It was to be found at which strain along [1-100] under uniaxial stress the minimum direct gap of Al5GaN6 (P31m) comes to 4.28 eV, within 0.01 eV. For this, calculations were run with SCAN in GPAW. All structures used here had first been relaxed with PBE. No runs can be made at settings other than -1, -0.5, 0, +0.5 and +1 %.

A value of 4.24 eV was obtained from the first run, at 0 %. Too low a value was obtained, and one run does not show which way to go. A second run at -0.5 % gave 4.28 eV. The tolerance is met by this value, so the search was concluded.